## Search over thickness of a film with (11-20) faces for a target electron affinity of ZnCdSe2 (P3m1)

It is to be determined at which thickness of a film with (11-20) faces the electron affinity of ZnCdSe2 (P3m1) is 3.96 eV, with a tolerance of 0.03 eV. PBE calculations in Quantum ESPRESSO 7.5 are used for this. Only the settings 4.2, 6.3, 8.4 and 10.5 Å are available for the runs.

A first run was made at 4.2 Å, giving 3.62 eV.

As the value from the first run, made at the edge of the available settings, was too low, only settings on one side are left to be considered. The run with 6.3 Å gives 3.97 eV. The value is accepted, since it falls within the tolerance of the target. The search ends after two runs.